This experiment searches 11 crystals that contain germanium for a density of 7.8 g/cm³, with a tolerance of 0.2 g/cm³. The density of each candidate is obtained separately with PET-OMat-S in UPET 0.3.1. The candidates with their known mean atomic mass are as follows.

```
candidate    structure  mean atomic mass (u)
HfNiSiGe            Pm                  84.5
Ti2SiGe3            Cm                  57.0
Ti4Pd3PtGe4      P-43m                  83.0
KGe2BiP4           I-4                  64.7
TaW3Si7Ge           Cm                  83.5
AgGe2BiP4          I-4                  73.3
Si4Ge5Sn         I-4m2                  59.4
CrCo2Ge        Heusler                  60.6
GeS                R3m                  52.3
Li2La2Si2Ge     Cmc2_1                  60.1
FeNiGe2         P6/mmm                  64.9
```

Among crystals that contain germanium, earlier calculations indicate that a higher mean atomic mass usually goes with a higher density, and the search is guided accordingly.

The calculation of KGe2BiP4, as first candidate, yields 4.3 g/cm³. Too low. Moving to a higher mean atomic mass, the search takes TaW3Si7Ge, whose mean atomic mass is 83.5 u, and obtains 9.8 g/cm³. Joining the two latest results by a straight line places the target near a mean atomic mass of 76.7 u. AgGe2BiP4, with 73.3 u, is the nearest remaining candidate and yields 5.1 g/cm³. On a linear estimate the target corresponds to a mean atomic mass of about 79.2 u. Among those left, Ti4Pd3PtGe4 lies closest with 83.0 u. Its result is 7.8 g/cm³. The search stops at Ti4Pd3PtGe4, whose result of 7.8 g/cm³ meets the target. Total: four runs.